At what shear strain between [110] and [001] does the minimum direct gap of CdS (zinc blende) come to 0.729 eV (within 0.005 eV)? To find out, we ran LDA calculations in PySCF. We relaxed the structures with r2SCAN first and then ran the calculations on them. Only a fixed set of settings is available for runs, namely 0, +1.5, +3 and +4.5 %.

The first run, at 0 %, gives 0.792 eV. The first run already used the setting at one end of the range, and the result came out too high. That leaves only the settings on one side, so the next run uses +1.5 %, which gives 0.761 eV. The last two runs, joined by a straight line, point to about +3.0 %. So we take +3 %, the closest available setting, which gives 0.729 eV. This falls inside the tolerance, so the search is finished.